### Search over strain along [001] under uniaxial stress for a wanted maximum zone-centre phonon frequency without LO shift of GeO2 (rutile)

Using UPET with PET-OMAD-S, the search determines the strain along [001] under uniaxial stress at which the maximum zone-centre phonon frequency without LO shift of GeO2 (rutile) equals 820.52 cm⁻¹, within a tolerance of 0.50 cm⁻¹. No runs can be made between the listed settings, which are -3.6, -2.4, -1.2 and 0 %.

Starting at -2.4 %, the workflow obtains 815.85 cm⁻¹. The value lies below the target. Since one run alone does not reveal the direction, a second run is made at 0 %, which gives 810.41 cm⁻¹. Following a straight line through the previous two runs, the target should lie near -4.5 %. The nearest setting that can be used is -3.6 %, and it yields 820.54 cm⁻¹. This result lies within the tolerance around the target of 820.52 cm⁻¹, so the search stops here after three runs.